The question addressed here is the pressure needed for the lattice parameter c of Al6CoCu4Ir (P2/m) to reach 6.9821 Å within 0.0100 Å. It is answered by CHGNet 0.3.0 calculations run in the chgnet package. Calculations are available only at 0, 4, 8 and 12 GPa.

The initial run is made at 12 GPa and gives 6.9126 Å.

It is known that pressure usually shortens the lattice parameters. Given a result that is too low, the search continued with 8 GPa, which gave 6.9821 Å. This satisfies the tolerance around the target 6.9821 Å, and the search concludes after two runs.